### Finding the biaxial strain in the (001) plane that gives Sr2SnO4 (I4/mmm) its target strain normal to the plane

We want the biaxial strain in the (001) plane at which the strain normal to the plane of Sr2SnO4 (I4/mmm) comes to 0.48 %, give or take 0.10 %, and we are finding it with rigid-ion Morse in LAMMPS 22 Jul 2025. We can carry out the calculations at -1.5, -0.75, +0.75 and +1.5 %, and at no other settings.

We started at +1.5 % and got -0.94 %. Our current value is too low, and a crystal that is stretched in a plane usually gets thinner across it. That tells us which side to search, so the next setting was -0.75 %, giving 0.49 %.

At -0.75 % we get 0.49 %, close enough to 0.48 %, and the search ends after two runs. If we interpolate between the runs, a value of exactly 0.48 % corresponds to about -0.734 %.